# Crystals of 5 elements: screening by mean nearest-neighbour distance

The mean nearest-neighbour distance of 16 crystals of 5 elements is calculated one by one with PBEsol in the unnamed plane-wave code until one comes to 2.4829 Å within 0.0200 Å.

Each candidate with its known mean atomic mass:

```
candidate       structure  mean atomic mass (u)
Al4Ga2SbAs3P2          P1                 54.65
Hf2TiCo3SiGe2          Pm                 83.89
ZnCu2GeTeSe3           P1                 78.70
Cs2Ag4IBrCl4           Pm                 87.16
Al2GaCd3Bi3Te3         Cm                122.55
ScIn4SbAs5N          P3m1                 84.55
AlTlCu2SeS3            P1                 66.70
AlGa10InAs2P10         P1                 54.11
Cs2InAgBr3Cl3        Cmmm                 83.46
Ba2CoAg2Se2O2      I4/mmm                 82.14
Ga6In6Sb9As2P          P1                 99.33
AlGaCu2Se2S2           C2                 55.73
GaB3Sb2AsP             Pm                 56.45
Al2GaBSb2As2           Cm                 65.98
BaSrHfTiO6         P4/nmm                 54.73
Sr3CaTi2Pb2O12        P-4                 50.25
```

Earlier results for crystals of 5 elements show that those with a higher mean atomic mass mostly have a larger mean nearest-neighbour distance. This trend guides the choice of candidates, and it applies only to crystals of 5 elements.

A first calculation for GaB3Sb2AsP yields 2.1298 Å. Below target, so a higher mean atomic mass is needed. Cs2Ag4IBrCl4, at 87.16 u, gives 2.7424 Å. By linear estimate from the last two results, the target lies near a mean atomic mass of 74.15 u. The closest remaining candidate, ZnCu2GeTeSe3 at 78.70 u, gives 2.4087 Å. Drawing a straight line through the last two results gives a mean atomic mass near 80.58 u. Ba2CoAg2Se2O2, with 82.14 u, is the closest left and gives 2.4899 Å. With this result the crystal meets the target of 2.4829 Å, after four runs in all.